The target is a band gap of 2.80 eV, with a tolerance of 0.10 eV. There are 10 crystals that contain yttrium to choose from. We calculate them one at a time, with r2SCAN in GPAW.

Earlier calculations give the formation energy of each candidate. The table below lists these values.

\begin{tabular}{lrr}
\hline
candidate & structure & formation energy (eV/atom) \\
\hline
Y3InPN3 & P4/mmm & -1.16 \\
Y3ScB8 & P6/mmm & -0.69 \\
Y5Ge3 & P6\_3/mcm & -0.95 \\
YZn & CsCl type & -0.41 \\
YAlN2 & P4/nmm & -1.43 \\
NaLiY2S4 & P1 & -2.13 \\
YC6 & Pm-3m & 2.08 \\
YZnSiN3 & Cc & -1.19 \\
RbYS2 & R-3m & -2.20 \\
YScAl2O6 & P-3m1 & -3.52 \\
\hline
\end{tabular}

Earlier work on crystals that contain yttrium gives us a hint. If the formation energy is higher, the band gap is mostly smaller. We follow this hint when choosing.

1. The first candidate is Y3InPN3. Its band gap comes out as 0.00 eV.
2. The value lies below the target. The next candidate should have a lower formation energy. YScAl2O6 has -3.52 eV/atom, and it gives 4.72 eV.
3. A straight line through the last two results puts the target at a formation energy of about -2.56 eV/atom. Of the remaining candidates, RbYS2 comes nearest (-2.20 eV/atom), and it gives 2.73 eV.

So this crystal matches the target of 2.80 eV. We can stop the search now.